A series of TPSS calculations in VASP 6.6.1 was undertaken to establish the biaxial strain in the (100) plane at which the band gap of MgGeO3 (Cmcm) lies within 0.01 eV of 2.53 eV. The runs are restricted to -1, -0.5, 0, +0.5 and +1 %, and no other settings are available.

The initial run was made at 0 % and produced 2.60 eV. The value exceeds the target, but from one run it cannot be told which way to go. A second calculation at +1 % was carried out for this reason and yielded 2.49 eV. On a straight-line estimate through the last two results, the target lies at about +0.64 %. The next run was therefore made at +0.5 %, the nearest possible setting, and gave 2.55 eV. The available settings do not permit a result within the tolerance. The results for +0.5 % and +1 %, which are adjacent, bracket the target of 2.53 eV without either falling inside the tolerance. The setting +0.5 % comes nearest, with 2.55 eV, and linear interpolation gives an estimate of about +0.67 % for the target.